The aim here is to find the strain along [0001] under uniaxial stress that gives MgSn3 (P6_3/mmc) a transverse strain of 0.317 %, within 0.040 %. I ran the calculations with PET-MAD-S 1.6 in UPET. The settings are limited to -1, -0.5, +0.5 and +1 %, so any run has to use one of them.

I started at +0.5 %, which gave -0.124 %. The current value is too low. A crystal that is stretched in one direction usually shrinks across it, so I chose -0.5 % as the next setting. It gave 0.222 %. Drawing a straight line through the last two results, I expected the target near -0.77 %. The closest setting I could use was -1 %, which gave 0.409 %. No setting met the tolerance. The target of 0.317 % lies between the results for -1 % and -0.5 %, which are neighbouring settings, but neither result is close enough. The closer of the two is -1 %, at 0.409 %. A straight line between the two results reaches the target at about -0.75 %.

Here is the complete list of runs, in the sequence in which I made them:

| strain (%) | transverse strain (%) |
|---|---|
| 0.5 | -0.124 |
| -0.5 | 0.222 |
| -1 | 0.409 |